We look for the biaxial strain in the (100) plane that brings the mean nearest-neighbour distance of ZrHf2Nb2N5 (I4mm) to 2.2234 Å (tolerance 0.0010 Å), using PET-MAD-S 1.6 in UPET 0.3.1. Runs are possible only at -0.8, 0, +0.8 and +1.6 %.

Starting at 0 %, the calculation returns 2.2271 Å. Because stretching a crystal usually moves its atoms apart, a value that is too high calls for a step toward -0.8 %. That run yields 2.2204 Å. The search ends without a match. The target of 2.2234 Å lies between the results for -0.8 % and 0 %, two neighbouring settings, yet both miss by more than the tolerance. -0.8 % comes closest and gives 2.2204 Å. Linear interpolation puts the target at about -0.44 %.